This search looks for the biaxial strain in the (110) plane that gives GeSe2 (I-42d) an in-plane stress of 1.00 GPa ± 0.10 GPa. The runs are made with PBEsol in VASP 6.6.1. The available settings are limited to -3, -1.5, +1.5 and +3 %.

The first run, at -1.5 %, gives -0.55 GPa.

So far the value is too low. It is known that more stretching needs more tensile stress. This points to +3 % as the next setting. The result is 1.06 GPa.

This lies within the tolerance. The search ends after two runs.

Interpolation between the runs puts exactly 1.00 GPa at about +2.83 %.